The task: find one of 8 films with (010) faces that contain germanium whose work function is 4.046 eV, within 0.030 eV. We calculate candidates one by one with LDA in SIESTA. We already know the mean nearest-neighbour distance of every candidate from earlier calculations. Here they are.

```
candidate      crystal structure                    film  mean nearest-neighbour distance (Å)
Cu2GeSe3(010)               Imm2                  11.9 Å                               2.3426
NiPtSiGe(010)             Pmc2_1                  11.8 Å                               2.3246
NiPtGe2(010)              P2_1/m                   3.6 Å                               2.4041
TiNiGe2(010)              Pmn2_1                  11.5 Å                               2.4445
GeSn(010)                      –  8 Å, Ge at the surface                               2.7014
Au2GeSn3(010)                  –  8 Å, Au at the surface                               2.7049
Al2GeSn3(010)                  –  8 Å, Al at the surface                               2.7352
Ga2GeSn3(010)                  –  8 Å, Ga at the surface                               2.6986
```

Earlier results for films with (010) faces that contain germanium show that those with a larger mean nearest-neighbour distance mostly have a smaller work function. We use this to guide the choice.

The search begins with Cu2GeSe3(010), at a work function of 4.904 eV. Above the target. Next comes Ga2GeSn3(010), with a larger mean nearest-neighbour distance of 2.6986 Å. It gives 4.057 eV. This is within the tolerance of the target, and the search stops after two runs.